### The bulk modulus of LiI (rock salt) as a function of pressure: work so far

At which pressure does LiI (rock salt) reach a bulk modulus of 23 GPa, within 1 GPa? We settle this with PBEsol calculations done in VASP 6.6.1. Only the settings 0, 1.5, 3 and 6 GPa are available for runs.

The first run, at 6 GPa, gives 47 GPa.

The first run already used the setting at the end of the range, and its value came out too high. Only settings on one side remain, so the next run used 1.5 GPa, which gave 29 GPa.

The last two runs define a straight line that crosses the target at about 0.0 GPa. At 0 GPa, the closest setting we can use, the result is 23 GPa.

That result falls inside the tolerance, and the search ends after three runs.